We had 11 films with (311) faces and wanted one with a surface energy of 0.8 J/m², give or take 0.1 J/m². Each candidate took its own EAM calculation in LAMMPS 22 Jul 2025, one after the other.

Here is the mean nearest-neighbour distance for each candidate, as known from earlier calculations.

```
candidate   crystal structure    film  mean nearest-neighbour distance (Å)
Au(311)                   fcc  12.5 Å                                 2.78
Mg(311)                   fcc   9.5 Å                                 3.15
Ni(311)                   fcc  11.5 Å                                 2.45
W(311)                    bcc  13.9 Å                                 2.69
Cu(311)                   fcc  10.7 Å                                 2.51
Nb(311)                   bcc   4.0 Å                                 2.50
CuAu3(311)         Cu3Au type   7.2 Å                                 2.60
Ru(311)                   fcc  11.5 Å                                 2.69
Ag(311)                   fcc  12.5 Å                                 2.85
Al(311)                   fcc   8.5 Å                                 2.84
FeNi3(311)         Cu3Au type   4.2 Å                                 2.40
```

For films with (311) faces, earlier results suggested that when the mean nearest-neighbour distance was larger, the surface energy was mostly lower. That steered the choice. The first candidate was Ru(311), and its surface energy came out as 3.0 J/m². With the result above the target, we chose Mg(311), which had a larger mean nearest-neighbour distance at 3.15 Å, and got 0.4 J/m². It was too low, so we went for a crystal with a smaller mean nearest-neighbour distance. That was Ag(311), at 2.85 Å, and it came out at 0.8 J/m². So this was the crystal we had been looking for.